**The volume per atom of SiC (R3m) as a function of strain along [0001] under uniaxial stress**

The question here: at what strain along [0001] under uniaxial stress does the volume per atom of SiC (R3m) reach 10.447 Å³, within 0.010 Å³? We answer it with r2SCAN calculations in the unnamed plane-wave code. Keep in mind that the runs are limited to -1.6, -0.8, 0, +0.8 and +1.6 %.

The first run, at 0 %, gives 10.332 Å³. So far the result is too low. We know that stretching a crystal usually gives it more volume. That points us to +1.6 %, and this run gives 10.473 Å³. With the target enclosed by 0 % and +1.6 %, we pick +0.8 % from between them and get 10.402 Å³. So the search ends without a match. Between +0.8 % and +1.6 % the result crosses 10.447 Å³, yet both results miss the tolerance. We report +1.6 %, which gives 10.473 Å³, as the closest. A linear estimate puts the target at about +1.31 %.